Using Quantum ESPRESSO with PBEsol, 14 crystals of space group I-4 are screened one at a time for an effective hole mass of 1.1 mₑ, within 0.1 mₑ. Earlier calculations give the band gap for every candidate, as listed below.

| candidate | band gap (eV) |
|---|---|
| HfSnS4 | 1.5 |
| LiGa2AgTe4 | 1.0 |
| MgZn4O5 | 1.1 |
| MgAg2SiTe4 | 0.8 |
| NaLaAu4O8 | 1.6 |
| Ga2CdSe4 | 1.3 |
| Ca2TiGeN4 | 2.8 |
| Al2Ga5InP8 | 1.5 |
| HfTiS4 | 1.7 |
| AlGa4N5 | 2.2 |
| Zr2SiGeO8 | 4.1 |
| ZnCdSi2As4 | 0.8 |
| Y2AlGaN4 | 2.6 |
| Zn5Te4Se | 1.2 |

Within crystals of space group I-4, the band gap and the effective hole mass have tended to rise together: those with a larger band gap mostly have a larger effective hole mass. This informs the choice.

A first calculation for MgAg2SiTe4 returns 0.2 mₑ. Next, NaLaAu4O8, picked for its larger band gap of 1.6 eV because the last value was too low. It returns 3.6 mₑ. From the last two results, a linear estimate calls for a band gap of roughly 1.0 eV. Next is LiGa2AgTe4, with 1.0 eV, returning 0.3 mₑ. On a linear estimate, the target corresponds to a band gap of about 1.1 eV. Running MgZn4O5, the closest remaining candidate at 1.1 eV, gives 0.6 mₑ. With the result too low, the search moves to HfSnS4, whose band gap is 1.5 eV, a larger value. It yields 1.0 mₑ. This is the crystal the search was looking for, so it ends here.